# Looking through crystals of space group P4/nmm for the right band gap

This search goes through 9 crystals of space group P4/nmm looking for a band gap of 0.796 eV, within 0.100 eV. We run MS2 in VASP on one candidate at a time. All geometries come from an earlier relaxation with PBE.

The mean atomic mass is already known for every candidate and is listed below.

| candidate | mean atomic mass (u) |
|---|---|
| GaAuTe2 | 130.47 |
| LaCuSO | 62.63 |
| LaCoPO | 61.20 |
| SrTiBePb2 | 111.78 |
| LaAgSO | 73.71 |
| LiLaSO | 48.48 |
| WO3 | 57.96 |
| LaZnPO | 62.82 |
| NaLaSO | 52.49 |

Among crystals of space group P4/nmm, a higher mean atomic mass has mostly gone with a smaller band gap in earlier results, so that is our guide here. The search opens with GaAuTe2. Its band gap is 0.000 eV. The result is below the target, so the next pick has a lower mean atomic mass. That is SrTiBePb2, with 111.78 u, and it gives 0.000 eV. Since we fell short, the next candidate is LaZnPO, whose mean atomic mass is lower at 62.82 u. It comes out at 0.861 eV. With that, we have found the crystal we wanted, and no further candidates need checking.